To find the shear strain between [001] and [110] at which the mean nearest-neighbour distance of Ag (fcc) comes to 2.862 Å (within 0.002 Å), I did a series of EAM calculations with LAMMPS. For the setting itself, the options are limited to 0, +1.5, +3 and +4.5 %.

The run at 0 % came first, with 2.892 Å.

After the first result came back too high at an end of the range, the search could only go one way. +1.5 % was next in line and returned 2.877 Å.

A straight line through the last two runs reaches the target at about +3.0 %. The nearest setting available is +3 %, which gave 2.861 Å.

That was close enough, so the search ended after three runs.